The question was at which share of Ga replaced by Al the Debye temperature of GaSb (zinc blende) reached 278.51 K, within 1.00 K. I answered it with calculations using PET-OMat-S in UPET 0.3.1. Only the settings 0, 25, 50, 75 and 100 % were available for runs, so I could not check anything in between.

My first run was at 25 %. It gave 260.59 K. The result fell short of the target, and I did not yet know which way to go, so I ran 75 % next to find out. It gave 273.02 K.

A linear estimate from the previous two points gave about 97 %. I ran the nearest available setting, 100 %, which gave 279.12 K. That was within the tolerance of the target, so the search stopped there.

Here are all the runs described above, in the order I ran them:

\begin{tabular}{lr}
\hline
share replaced (\%) & elastic Debye temperature (K) \\
\hline
25 & 260.59 \\
75 & 273.02 \\
100 & 279.12 \\
\hline
\end{tabular}